Which of these 11 crystals of space group P3m1 that contain nitrogen has an elastic constant C33 of 651.5 GPa, within 20.0 GPa? We find out by calculating one candidate after another with PET-OMAD-S in UPET. Known volumes per atom of the candidates, from earlier calculations:

| candidate | volume per atom (Å³) |
|---|---|
| Ti8VAlC3N3 | 11.3 |
| Hf2TiC2N | 11.2 |
| Ga2InSbN2 | 16.8 |
| AlGa3PN3 | 13.2 |
| NbW2CN2 | 10.4 |
| Al3P2N | 16.8 |
| B3P2N | 9.7 |
| Ga3P2N | 17.0 |
| InB2N3 | 8.7 |
| ZrHfTi2Nb2N6 | 10.5 |
| Al2Ga4PN5 | 12.2 |

Among crystals of space group P3m1 that contain nitrogen, a larger volume per atom has mostly gone with a lower elastic constant C33 in earlier results, so the search uses that. The first run, for Al2Ga4PN5, gives 308.6 GPa. The result is below the target, so we move to a smaller volume per atom. B3P2N has 9.7 Å³ and gives 576.0 GPa. Join the last two results with a straight line and the target falls at a volume per atom near 9.0 Å³. We take InB2N3, with 8.7 Å³, and get 643.2 GPa. So this is the crystal we were looking for.